### Tuning the volume per atom of In2SbAs (P3m1) through the share of Sb replaced by P

At which share of Sb replaced by P does the volume per atom of In2SbAs (P3m1) reach 25.863 Å³, to within 0.200 Å³? Calculations with PET-OMAD-S+D3(BJ) in UPET answer the question. The available runs cover 0, 33.3, 66.7 and 100 % and nothing in between.

At 33.3 %, the first calculation yields 28.724 Å³. That is too high, and a single run does not show which way to go, so a second run follows at 100 %. It gives 25.989 Å³. This lies close enough to the target to end the search.